Among 13 crystals that contain nickel, find one with a density of 7.622 g/cm³ (tolerance 0.200 g/cm³). Calculations: PET-OMat-S in UPET, one candidate per run.

Known mean atomic mass of each candidate:

```
candidate,mean atomic mass (u)
Hf2CoNi2PtSi4 (Cm),84.1
MnFeNiPt5 (Immm),143.1
ZnNiC2O6 (R-3),24.4
Al6NiPt (P-6m2),52.0
NiCuRu (Fmm2),74.4
Ni2SbBr (P-4m2),79.8
CeNiSn (Pnma),105.8
CoNiRu2Si8 (Cm),45.4
Ni5Pt3Si8 (Cm),69.0
Ni2Si (P6_3/mmc),48.5
LiNi2Ge (Heusler),49.2
FeNi2 (P2/m),57.7
Al3Ni2Rh (P4/mmm),50.2
```

Among crystals that contain nickel, those with a higher mean atomic mass have mostly had a higher density in earlier results. That guides which candidate to try.

First up: Hf2CoNi2PtSi4, giving 9.897 g/cm³. Too high. A lower mean atomic mass should help, so FeNi2 (57.7 u) comes next and yields 8.657 g/cm³. Joining the last two results by a straight line, the target falls at a mean atomic mass of about 35.7 u. Next is CoNiRu2Si8, at 45.4 u: 5.427 g/cm³. A straight line through the last two results puts the target at a mean atomic mass of about 53.8 u. Closest among those left is Al6NiPt (52.0 u), which gives 5.534 g/cm³. The search stops here with no candidate found. Both the data so far and the guiding rule point to a mean atomic mass between 52.0 u and 57.7 u. No untried crystal has one in that range. The closest after four runs was the value for FeNi2, 8.657 g/cm³.